At which biaxial strain in the (0001) plane does LiAlS2 (P3m1) have a density of 2.115 g/cm³, to within 0.008 g/cm³? Calculations with WC in GPAW 26.7.0 are used to answer this. At present, the calculations can be carried out at -3, -1.5, 0, +1.5 and +3 % only.

A first run at 0 % comes out at 2.072 g/cm³. Our value at this stage is too low, and stretching a crystal usually lowers its density. The next setting is therefore -3 %, with a result of 2.152 g/cm³. Following a linear estimate from the last two results, the target lies near -1.6 %, so the next run is at -1.5 %. It gives 2.110 g/cm³. Here the result falls within the tolerance around the target 2.115 g/cm³, and the search ends.

All of the runs mentioned above appear in the following table, in the order they were carried out.

<table>
<tr><th>strain (%)</th><th>density (g/cm³)</th></tr>
<tr><td>0</td><td>2.072</td></tr>
<tr><td>-3</td><td>2.152</td></tr>
<tr><td>-1.5</td><td>2.110</td></tr>
</table>